## Tuning the density of NiO (R-3m) by strain along [0001] under uniaxial stress

This search seeks the strain along [0001] under uniaxial stress for which NiO (R-3m) has a density of 6.69 g/cm³, with a tolerance of 0.01 g/cm³. Each run is a rigid-ion Morse calculation performed in LAMMPS 22 Jul 2025. Calculations are available only at the following settings: -1.6, -0.8, 0, +0.8 and +1.6 %.

The initial setting is 0 %. This gives 6.75 g/cm³.

So far the value is too high. It is known that stretching a crystal usually lowers its density. The search therefore moves to +1.6 %, and the result is 6.69 g/cm³.

This value satisfies the tolerance, and the search therefore ends.